**Finding the share of Al replaced by Ni that gives Al (R-3m) a chosen density**

What share of Al replaced by Ni brings the density of Al (R-3m) to 2.66 g/cm³? We accept anything within 0.30 g/cm³ and find it with MACE-MPA-0 calculations in MACE. The settings we can run are 0, 33.3, 50, 83.3 and 100 %, and those are the only ones available to us.

A first run at 100 % gives 8.93 g/cm³. Starting at the edge of the available settings gave a value above what we want. Nothing lies past that edge, so the search can only continue inward, with 83.3 %. That run gives 7.93 g/cm³.

We moved in the right direction but fell short. The next run is further on, at 33.3 %, and gives 4.69 g/cm³. A straight line through the last two runs reaches the target at about 2 %. The nearest setting we can use is 0 %, and it gives 2.72 g/cm³. Close enough, so no further runs are needed.